The question is which of 13 crystals of space group P-3m1 has a mean nearest-neighbour distance of 2.86 Å, within 0.03 Å. I answer it by calculating the candidates one after another with PET-OMat-S in UPET. The candidates are listed below with their known values of mean atomic mass.

| candidate | mean atomic mass (u) |
|---|---|
| BaCd2As2 | 102.4 |
| Ga2PbH2 | 69.7 |
| Cu4AgS4 | 54.5 |
| GeSn2Te2Se | 107.4 |
| Ta2Te | 163.2 |
| Si3Sn | 50.7 |
| HfWN2 | 97.6 |
| Zr2TiC3 | 44.4 |
| CoPtTe2 | 127.3 |
| FeCo2 | 57.9 |
| YAl2Si2 | 39.8 |
| Ba3Nb2ZnO9 | 53.8 |
| Ti3CN2 | 30.6 |

Earlier results for crystals of space group P-3m1 indicate that the mean nearest-neighbour distance tends to be larger when the mean atomic mass is higher, so I chose candidates with this in mind.

The first calculation, for CoPtTe2, gives 2.68 Å. Since the result is too low, I moved to Ta2Te, whose mean atomic mass is higher at 163.2 u. The result is 2.85 Å. I therefore ended the search here, since this is the crystal I set out to find.